# Effect of share of Al replaced by In on the volume per atom of Al3BSb2As2 (Amm2)

This section determines the share of Al replaced by In at which Al3BSb2As2 (Amm2) has a volume per atom of 25.7 Å³, within 0.2 Å³, using PBEsol in VASP 6.6.1. Calculations can only be run at 0, 33.3, 66.7 and 100 %.

The search begins at 33.3 %, which gives 24.4 Å³. One run leaves the direction open, and the value is too low. The second run, at 66.7 %, gives 25.6 Å³. The target of 25.7 Å³ is met within the tolerance, and no further runs are needed.